# Finding the pressure that gives Ca2GeO4 (I4/mmm) a chosen density

We want the density of Ca2GeO4 (I4/mmm) at 4.716 g/cm³, within 0.020 g/cm³. Calculations with rigid-ion Morse in LAMMPS tell us which pressure achieves this. Here the calculation accepts only a few settings, namely 0, 5, 10 and 15 GPa.

The first run, at 10 GPa, gives 4.624 g/cm³. So far the result is too low. We know that pressure raises the density. This points us to 15 GPa, and the run there gives 4.728 g/cm³. This is within the tolerance, so the search stops here.